Which of 14 crystals of space group R3m that contain phosphorus has a maximum zone-centre phonon frequency without LO shift of 359.25 cm⁻¹, within 20.00 cm⁻¹? We calculate the maximum zone-centre phonon frequency without LO shift one candidate at a time with PET-MAD-S 1.6 in UPET. Each candidate's mean atomic mass, already known, appears in the table below.

```
candidate   mean atomic mass (u)
Ga4Sb2PN                   70.92
LuCuPF                     72.12
InTlPN                     91.05
PbSb2P2I2                 109.50
VWPC                       69.44
AlB3As2P2                  33.90
K3Li3AsP                   30.50
Al4As3P                    45.46
In2AsP                     83.88
Ga3InSb2P2                 78.68
Al5As4P                    46.56
GaInSbP                    84.32
CdPbP2                     95.39
B4P3N                      18.77
```

Previous results for crystals of space group R3m that contain phosphorus suggest that their maximum zone-centre phonon frequency without LO shift mostly falls as the mean atomic mass rises, being lower where the mean atomic mass is higher. This relation guided which candidates were tried. The search starts with CdPbP2, for which the maximum zone-centre phonon frequency without LO shift is 287.07 cm⁻¹. To raise the result, we choose a crystal with a lower mean atomic mass, GaInSbP at 84.32 u, which gives 330.17 cm⁻¹. The straight line through the last two points reaches the target at a mean atomic mass near 76.85 u, and Ga3InSb2P2, whose mean atomic mass of 78.68 u is closest among those left, yields 349.42 cm⁻¹. The search thus ends with this crystal as the one that was sought.